## Identifying a crystal with a given effective hole mass among crystals of two elements

Which of the 15 crystals of two elements has an effective hole mass of 0.66 mₑ, within 0.03 mₑ? To answer this, candidates were calculated one after another with PBE+D3(BJ) in ABINIT. The band gap of each candidate, as obtained in earlier calculations, appears in the table below.

| candidate | structure | band gap (eV) |
|---|---|---|
| TeSe5 | C2 | 0.34 |
| MgO | rock salt | 4.81 |
| GeC7 | P-43m | 2.45 |
| SiC | P6_3/mmc | 1.01 |
| BP | wurtzite | 0.95 |
| SnC7 | P-43m | 1.44 |
| SrSe | rock salt | 2.17 |
| GeC | P6_3/mmc | 1.00 |
| CaS | rock salt | 2.27 |
| KBr | rock salt | 4.48 |
| BeS | wurtzite | 3.57 |
| BeSe | wurtzite | 3.17 |
| BeO | wurtzite | 7.72 |
| SiC7 | P-43m | 2.70 |
| MgI2 | CdI2 type | 3.49 |

For crystals of two elements, previous calculations indicate that those with a larger band gap mostly also have a larger effective hole mass, and the next candidate was chosen on this basis.

The initial candidate was SiC7, whose effective hole mass came out at 0.41 mₑ.

The result lies below the target. The next candidate, KBr, has a larger band gap (4.48 eV) and gave 1.32 mₑ.

Linear estimation from the two most recent results points to a band gap of about 3.19 eV. Among the remaining crystals, BeSe, with 3.17 eV, is closest and gave 0.44 mₑ.

A linear estimate based on the two latest results puts the target near a band gap of 3.50 eV. The nearest remaining candidate is MgI2, with 3.49 eV, which yielded 0.68 mₑ.

This crystal thus satisfies the target of 0.66 mₑ and concludes the search.